Question: at which strain along [110] under uniaxial stress does the mean nearest-neighbour distance of CaHfAg2Sn4 (P4/mmm) reach 3.0727 Å, within 0.0004 Å? We answer this with PBEsol calculations in VASP. Runs can be done at -1.5, -1, -0.5 and 0 % and nowhere else. Any answer has to come from one of these settings.

At 0 %, the first calculation gives 3.0774 Å. The last result is too high. The relevant physics is that stretching a crystal usually moves its atoms apart. -1 % lies on the side this suggests. Its result is 3.0728 Å. Result: -1 % gives 3.0728 Å, which meets the target.